**How to pick, from crystals that contain titanium, a crystal with a given minimum direct gap**

In this example we have 9 crystals that contain titanium and want to find one whose minimum direct gap is 2.90 eV, within 0.04 eV. The minimum direct gap is calculated for one candidate at a time, using PBE in the unnamed plane-wave code.

The table below lists the shortest interatomic distance of all candidates, taken from calculations done earlier.

| candidate | structure | shortest distance (Å) |
|---|---|---|
| PbTiO3 | cubic perovskite | 1.983 |
| BaTiO3 | P4mm | 1.811 |
| PbTiO3 | P4mm | 1.740 |
| BaTiO3 | Amm2 | 1.845 |
| CaTiO3 | cubic perovskite | 1.941 |
| SrTiO3 | cubic perovskite | 1.968 |
| BaTiO3 | cubic perovskite | 2.010 |
| TiO2 | rutile | 1.958 |
| TiO2 | anatase | 1.946 |

We can let earlier results guide the search. Among crystals that contain titanium, those with a larger shortest interatomic distance have mostly shown a smaller minimum direct gap.

We begin with PbTiO3 (cubic perovskite), whose minimum direct gap comes out as 1.66 eV. Since the result is too low, the next candidate should have a smaller shortest interatomic distance. PbTiO3 (P4mm), at 1.740 Å, gives 2.89 eV. Since this result falls within the tolerance, we have found the crystal that matches 2.90 eV, after two runs.